Target: a band gap on the k-point mesh of 3.0 eV, within 0.1 eV. Candidates: 11 crystals of space group Pnnm. Method: PBE+U in VASP, one candidate per run. A gap below 0.1 eV counts as zero. Earlier calculations give the volume per atom of each candidate:

| candidate | volume per atom (Å³) |
|---|---|
| Li2Gd3Au7Sn2 | 21.26 |
| Rb2Ni6O7 | 12.98 |
| MnCr2Ge2O6 | 12.85 |
| Mn3O4F2 | 11.07 |
| Rb2Co6O7 | 13.88 |
| K3YMn2O6 | 19.51 |
| Mn2FeB2O6 | 10.69 |
| Na2CrCuF6 | 13.97 |
| MnNi2B2O6 | 9.75 |
| K2Co6O7 | 13.47 |
| GdZrBi4 | 29.84 |

Previous results on crystals of space group Pnnm indicate that the band gap on the k-point mesh is mostly smaller when the volume per atom is larger. This trend directs the search.

The calculation for K2Co6O7 comes first and yields 1.5 eV. Below target, so the next candidate is MnNi2B2O6, with a smaller volume per atom of 9.75 Å³. It gives 3.0 eV. This crystal is the one sought, and the search stops after two runs.